A crystal with a Debye temperature of 710.3 K, within a tolerance of 10.0 K, is sought among 15 crystals of space group Pmn2_1. Calculations are performed one crystal at a time, with PET-OMAD-S in UPET 0.3.1. Earlier calculations provide the mean nearest-neighbour distance for every candidate, as shown below.

```
candidate      mean nearest-neighbour distance (Å)
Al2AsP                                        2.39
Zn2GaAgS4                                     2.31
TiPdSi2                                       2.54
GeSn2C                                        2.30
Hf2TiNbN4                                     2.17
Ge3C                                          2.02
ZrTiSi2                                       2.52
GaInSe2                                       2.55
InCuAg2                                       2.79
Pt2SiGe                                       2.46
GaHO2                                         1.38
Li3SbO4                                       1.92
Mg2ZnCdHg2Te6                                 2.75
CdAg2SnS4                                     2.45
InPd2Bi                                       2.76
```

For crystals of space group Pmn2_1, earlier results indicate that the Debye temperature is mostly lower where the mean nearest-neighbour distance is larger. The candidates are chosen on this basis.

A first calculation for CdAg2SnS4 gave a Debye temperature of 205.1 K. As the last result is too low, GaHO2, with a smaller mean nearest-neighbour distance (1.38 Å), was calculated next and gave 717.0 K. With this result inside the tolerance, the search among the crystals was concluded after two runs.